The task is to set the biaxial strain in the (0001) plane so that the density of states near the Fermi level of NbSi2B (R3m) is 0.408 states/eV per atom, give or take 0.007 states/eV per atom. We use PBEsol calculations in GPAW. Only the following settings are possible for the runs: -1.5, 0, +1.5 and +3 %.

We start at -1.5 %. The result is 0.387 states/eV per atom.

The search started at one end of the range, and the result was too low. That leaves only the settings on one side. I chose 0 % for the next run. The result was 0.409 states/eV per atom.

This is within the tolerance, and the search is finished.

By interpolation between the runs, the exact target of 0.408 states/eV per atom lies at about -0.07 %.